Out of 14 films that contain silicon, I looked for one with an ionisation energy of 9.3 eV, within 0.2 eV. Each candidate was calculated in turn using HSE06 in VASP. All structures had first been relaxed with PBE, and these relaxed structures were then used for the calculations. Earlier calculations give the band gap for every candidate, as shown in the following table.

| candidate | crystal structure | film | band gap (eV) |
|---|---|---|---|
| SiSnC2(11-20) | P6_3mc | 8.4 Å | 1.10 |
| ZrSiN2O(010) | Cc | 5.7 Å | 3.68 |
| SiO2(001) | P4_12_12 | 10.7 Å | 5.38 |
| SiGeSn3C3(11-20) | R3m | 3.6 Å | 0.48 |
| MgSiN2(010) | Pna2_1 | 9.7 Å | 4.14 |
| SiGe5(11-20) | P3m1 | 8.1 Å, H-capped | 1.70 |
| Si2GeSn(11-20) | P3m1 | 6.2 Å, H-capped | 2.67 |
| Si3Se2O4(100) | – | 8 Å, Se at the surface | 4.61 |
| SiCO4(110) | C222_1 | 13.5 Å | 5.08 |
| ZnSiN2(010) | Pna2_1 | 9.5 Å | 3.79 |
| SiS2(110) | I-42d | 11.4 Å | 3.52 |
| Si4SO7(010) | – | 9 Å, S at the surface | 2.22 |
| SiGeO4(110) | C222_1 | 5.1 Å | 5.94 |
| SiGe2(100) | Pmn2_1 | 6.0 Å, H-capped | 2.26 |

Earlier results for films that contain silicon show that those with a larger band gap mostly have a higher ionisation energy, and this was used to guide the choice of candidates.

The search started with Si3Se2O4(100), giving an ionisation energy of 6.5 eV. The value is below the target, so the next candidate has a larger band gap. This is SiGeO4(110) (5.94 eV), which gives 9.8 eV. The last two results give a linear estimate of about 5.74 eV for the band gap. Among those left, SiO2(001) comes nearest at 5.38 eV, and its result is 9.3 eV. This lies close enough to the target of 9.3 eV, so the search ended with this crystal after three runs.